### The share of Ge replaced by C at which Si3Ge2Sn (Cm) reaches a given mean nearest-neighbour distance

At which share of Ge replaced by C does the mean nearest-neighbour distance of Si3Ge2Sn (Cm) reach 2.433 Å, within 0.020 Å? Calculations with r2SCAN in VASP answer this. The choice of setting is limited to 0, 25, 50, 75 and 100 %.

First run: 100 %. Result: 1.968 Å. The first run sat at an end of the range. Its value was too low. So only the settings on one side are left. We try 75 % next and get 2.073 Å. The last step helped, but more is needed. So the next run is at 50 %. It gives 2.134 Å. The direction was right, but the step was too short. So we go on to 0 %. The result is 2.424 Å. This is within the tolerance of the target value. We stop here after four runs.